Biaxial strain in the (001) plane needed for a chosen strain normal to the plane in ScVSi2 (Pmn2_1)

For ScVSi2 (Pmn2_1), we look for the biaxial strain in the (001) plane that brings the strain normal to the plane to 0.89 %, to within 0.10 %, using PET-MAD-S 1.6 calculations in UPET 0.3.1. The available settings are limited to -2, -1, +1 and +2 %.

We start at +2 %, which gives -1.12 %.

The value so far is too low. Since a crystal that is stretched in a plane usually gets thinner across it, the next run uses +1 %, which gives -0.56 %.

Drawing a straight line through the last two results puts the target near -1.6 %. We run the nearest available setting, -2 %, and get 1.25 %.

By a linear estimate from the last two points, the target sits at about -1.4 %. The run at -1 %, the closest available, gives 0.60 %.

The target of 0.89 % lies between what -2 % and -1 % give, and those two are neighbours, so no setting remains to try. Neither result is within tolerance. The best available is -1 % with 0.60 %, and linear interpolation suggests about -1.4 %.